On the share of B replaced by In required for a chosen lattice parameter a in BN (zinc blende)

We determine the share of B replaced by In at which the lattice parameter a of BN (zinc blende) reaches 4.045 Å to within 0.070 Å, using PBEsol calculations in VASP. The settings considered here are limited to 0, 25, 75 and 100 %.

The first calculation, at 100 %, gives 4.989 Å. With the extreme setting yielding an excessive value in the first run, the remaining candidates all lie on a single side. The subsequent calculation at 75 % returns 4.630 Å. A straight line through the last two runs reaches the target at approximately 34 %. The nearest available setting, 25 %, gives 3.998 Å. The result agrees with 4.045 Å to within the tolerance, so the search ends here, after three runs in total.